Matching a target mean nearest-neighbour distance among crystals that contain sodium

This search uses PET-OMat-S in UPET to calculate the mean nearest-neighbour distance of 10 crystals that contain sodium, one at a time, until one comes to 2.6009 Å within 0.0500 Å.

Each candidate's mean atomic mass is already available. Here they are.

```
candidate            mean atomic mass (u)
NaZn2CuH6 (Fm-3m)                   22.33
Na2MnO3 (C2/m)                      24.82
KNa (CsCl type)                     31.04
K2Na4MnCl8 (I4/mmm)                 33.91
NaRhGe3 (I4mm)                      68.76
NaLiBi2Te4 (I-4m2)                 119.79
NaLi2AgSe2 (P-4m2)                  50.45
NaScZn4As4 (P2/m)                   62.92
Na3V6N11 (P4bm)                     26.43
Na2LiCuS2 (P-6m2)                   30.10
```

Among crystals that contain sodium, a higher mean atomic mass has mostly gone with a larger mean nearest-neighbour distance in earlier results. That is used here to pick candidates. We start with Na3V6N11. Its mean nearest-neighbour distance comes out at 1.9238 Å. Since the value falls short, we turn to NaScZn4As4, with a higher mean atomic mass of 62.92 u. The result is 2.5753 Å. This crystal meets the target, so the search is done.